### Searching nitrogen-doped crystals for a given substitution energy

Calculations with r2SCAN, run in VASP 6.6.1, are made one candidate at a time to find which of 11 nitrogen-doped crystals reaches a substitution energy of 4.84 eV, within 0.30 eV. Below, the change in volume per atom of each candidate is given as found in earlier calculations.

| candidate | crystal structure | defect | change in volume (%) |
|---|---|---|---|
| Zr3NbC4 | R-3m | N-doped, cell of 32 atoms | -0.5 |
| HfSi4C5 | I-4 | N-doped, cell of 40 atoms | -0.6 |
| LiBO2 | P2_1/c | N-doped, cell of 32 atoms | 1.8 |
| HfTa2Nb2C5 | R3m | N-doped, cell of 30 atoms | -0.1 |
| Si2GeC | P3m1 | N-doped, cell of 32 atoms | 0.6 |
| YClO | P4/nmm | N-doped, cell of 24 atoms | 0.8 |
| Sr2TiRuO6 | P4/mmm | N-doped, cell of 40 atoms | 0.1 |
| NbSiC2 | P3m1 | N-doped, cell of 36 atoms | -0.5 |
| MgZnO2 | Pm | N-doped, cell of 32 atoms | 0.7 |
| Ag2O | Pn-3m | N-doped, cell of 24 atoms | -0.9 |
| SiO2 | I-42d | N-doped, cell of 24 atoms | 1.1 |

For nitrogen-doped crystals, earlier results suggest that the change in volume per atom and the substitution energy tend to rise together. Candidates with a larger change in volume per atom are therefore expected to have a higher substitution energy.

First in line is N-doped YClO, with a calculated value of 5.92 eV.

Since the value is too high, we turn to N-doped Si2GeC, with a smaller change in volume per atom of 0.6 %. The result is 0.03 eV.

A linear estimate based on the last two results points to a change in volume per atom of about 0.8 %, and N-doped MgZnO2, the nearest remaining candidate at 0.7 %, yields 5.65 eV.

The search ends here without a match. From the results so far and the rule that guided the search, the wanted crystal should have a change in volume per atom between 0.6 % and 0.7 %, but none of the untried candidates falls in that range. The closest result came from N-doped MgZnO2, at 5.65 eV.